Locating the pressure at which Li2TaNbO6 (R3) attains a target mean nearest-neighbour distance

For Li2TaNbO6 (R3), the pressure required for a mean nearest-neighbour distance of 1.9591 Å within 0.0020 Å is located by successive PBE runs in the unnamed plane-wave code. Calculations are available only at the following settings: 0, 2.5, 5, 7.5 and 10 GPa.

Starting at 10 GPa, the calculation returns 1.9234 Å. The result so far is too low. Given that pressure usually brings the atoms closer together, 5 GPa is chosen next and yields 1.9389 Å. The linear estimate is -1.5 GPa. The nearest setting, 0 GPa, is calculated next and gives 1.9586 Å. As this is within tolerance of the target value, no further runs are needed.